Searching among films that contain aluminium for a target electron affinity

Which of 9 films that contain aluminium has an electron affinity of 4.170 eV, to within 0.030 eV? We calculate the electron affinity with PBE in Quantum ESPRESSO, one candidate at a time.

Earlier calculations give the following values of band gap for the candidates.

```
candidate          crystal structure    film  band gap (eV)
TaAlO4(110)                   I4_1md   6.9 Å           3.43
Al4GaP5(100)                     I-4  13.1 Å           0.89
Al4Sb2AsP(11-20)                 R3m   8.4 Å           0.91
Al2Ga2AsP3(11-20)                R3m   5.9 Å           0.49
Al2InP3(100)                  Cmc2_1  17.9 Å           1.69
AlGa2N3(010)                    Imm2  19.1 Å           2.02
Al5As4P(100)                    Imm2   8.0 Å           1.25
AlGa2As3(11-20)                 P3m1   8.1 Å           1.11
YAlN2(11-20)                     R3m   3.4 Å           1.28
```

Earlier results for films that contain aluminium show that those with a larger band gap mostly have a smaller electron affinity. This guides the choice of the next candidate.

1. For the first candidate, AlGa2As3(11-20), the calculation gives 3.982 eV.
2. Too low. The next candidate, Al4Sb2AsP(11-20), has a smaller band gap (0.91 eV) and gives 4.164 eV.

This is the crystal we were looking for, and the search ends here.